The aim is to find, among 11 films that contain zinc, one with an ionisation energy of 3.96 eV (tolerance 0.08 eV). Each candidate is calculated in turn with PBEsol in the unnamed code. Each candidate's band gap, from earlier calculations:

```
candidate          crystal structure    film  band gap (eV)
ZnGeO3(100)                     Pnma   7.6 Å          1.452
Mg2Zn2CdS5(11-20)                R3m   7.9 Å          2.473
Zn5Te2S3(100)                     C2  17.8 Å          1.155
Zn2SeS(010)                       Cm   9.7 Å          2.074
Mg3ZnO4(11-20)                  R-3m   4.5 Å          0.671
BaSrZn2S2O2(010)                Amm2   3.9 Å          2.713
MgZnSe2(10-10)                  R-3m   6.6 Å          0.294
Zn4TeSe2S(100)                 I-42m  11.4 Å          0.650
Mg2Zn2SeS3(11-20)               P3m1   3.9 Å          3.042
ZnSnAsP(010)                      Cc   4.1 Å          0.924
MgZn2N2(10-11)                 P-3m1  12.8 Å          0.337
```

The choice is guided by earlier results for films that contain zinc: where the band gap is larger, the ionisation energy is mostly higher. First up is Mg2Zn2SeS3(11-20): 6.26 eV. Too high. Next is MgZn2N2(10-11), with the smaller band gap of 0.337 eV, giving 4.01 eV. The result is within tolerance, so this is the crystal sought, and the search ends after two runs.